We wish to determine the biaxial strain in the (001) plane that brings the volume per atom of Si2GeC (P-4m2) to 15.470 Å³, to within 0.040 Å³. The calculations are made in VASP with PBE. It should be kept in mind that runs are possible at -2, -1, 0, +1 and +2 % and at no other settings.

To begin with, we try +2 %, and the result is 15.641 Å³.

The current value is too high. From physics we expect the following: stretching a crystal usually gives it more volume. Following this, we continue with +1 % and obtain 15.461 Å³. With this result the target is met within the tolerance. In total the search required two runs.